We searched for the strain along [11-20] under uniaxial stress that brought the volume per atom of MoS2 (P6_3/mmc) to 17.781 Å³, within 0.020 Å³, using GFN1-xTB calculations performed with tblite. The grid of settings comprised -1.5, -0.75, +0.75 and +1.5 % only.

At +1.5 %, the initial calculation yielded 18.119 Å³. The result was too high. It is known that stretching a crystal usually gives it more volume. The search therefore moved to -0.75 %, and this run gave 17.870 Å³. From the last two points, a linear estimate put the target at roughly -1.55 %. The closest setting, -1.5 %, was used next and gave 17.792 Å³. With this result inside the tolerance, the search ended.